The task is to find, among 13 crystals of space group P3m1, a crystal with a maximum zone-centre phonon frequency without LO shift of 432.8 cm⁻¹, give or take 10.0 cm⁻¹. Calculations with r2SCAN+D3(BJ), carried out in GPAW, are made for one candidate after another.

Each candidate's mean atomic mass, known beforehand, appears in the table that follows.

| candidate | mean atomic mass (u) |
|---|---|
| ZnBeS2 | 34.6 |
| AlGaInP3 | 50.7 |
| Zn3HgSe2S2 | 77.3 |
| LaAlTe3 | 109.7 |
| W2Te2SeS | 122.3 |
| Al4Se3S | 47.1 |
| AlGaInSb3 | 96.1 |
| ZnHg2Te2S | 125.6 |
| Al3BAs2P2 | 37.9 |
| LaInTe3 | 127.3 |
| Mo2Se3S | 76.8 |
| In4Se3S | 91.0 |
| GaIn3Te4 | 115.6 |

In earlier results for crystals of space group P3m1, a higher mean atomic mass has mostly been accompanied by a lower maximum zone-centre phonon frequency without LO shift. We use this trend to decide which of the candidates to examine.

1. Our first calculation is for AlGaInSb3, and it returns a maximum zone-centre phonon frequency without LO shift of 324.4 cm⁻¹.
2. Since the value lies below the target, we turn to a crystal with a lower mean atomic mass, namely Zn3HgSe2S2 with 77.3 u, and obtain 334.3 cm⁻¹.
3. Because the last value is too low, the next candidate should have a lower mean atomic mass. AlGaInP3, at 50.7 u, is chosen and yields 447.8 cm⁻¹.
4. Because the last value is too high, the next candidate should have a higher mean atomic mass. Mo2Se3S, at 76.8 u, is chosen and yields 436.9 cm⁻¹.

With that, the search is over, since this crystal matches the target within the tolerance after four runs.